Finding the thickness of a film with (0001) faces that gives Na3Bi (P6_3/mmc) a set minimum direct gap

Goal: a minimum direct gap of 0.612 eV ± 0.010 eV for Na3Bi (P6_3/mmc), by varying the thickness of a film with (0001) faces. Calculations: HSEsol, VASP 6.6.1. The geometries come from an earlier relaxation with r2SCAN. Runs can be made at 4.8, 9.6, 14.4 and 19.2 Å only.

The run at 9.6 Å comes out at 0.549 eV. Too low, but which way to go is not yet known. At 14.4 Å: 0.453 eV. Wrong direction, so the next run goes to the other side, at 4.8 Å: 0.615 eV. This matches 0.612 eV within the tolerance. The search ends after three runs.